### The search for a given minimum direct gap among crystals that contain nitrogen

Calculations with LAK in VASP are used to find, among 11 crystals that contain nitrogen, a crystal with a minimum direct gap of 3.587 eV, within 0.050 eV. The candidates are treated one at a time. The crystal structures used in these calculations had previously been relaxed with PBEsol. Values of the mean atomic mass, available beforehand for every candidate, are collected in the table below.

| candidate | structure | mean atomic mass (u) |
|---|---|---|
| YIn3N4 | C2/m | 61.17 |
| Ge3Sn3N8 | R-3m | 49.01 |
| Y2GaN3 | P3m1 | 48.26 |
| TaNbN2 | Pc | 75.47 |
| Y3ScGa4In4N12 | P3m1 | 50.75 |
| Y2AlInN4 | R3m | 46.96 |
| ScInN2 | P4/mmm | 46.95 |
| ScGaN2 | R-3m | 35.67 |
| LuYN2 | P4/mmm | 72.97 |
| BaSrBrN | R3m | 79.72 |
| YGaIn2N4 | P3m1 | 55.54 |

Earlier results for crystals that contain nitrogen show that those with a higher mean atomic mass mostly have a smaller minimum direct gap. This tendency guides the choice of candidates here.

Starting with Ge3Sn3N8, the calculated minimum direct gap is 1.235 eV. To raise the result, a candidate with a lower mean atomic mass is selected, namely ScGaN2 (35.67 u). It yields 3.591 eV. This crystal is therefore the one that was sought, and the search ends after two runs.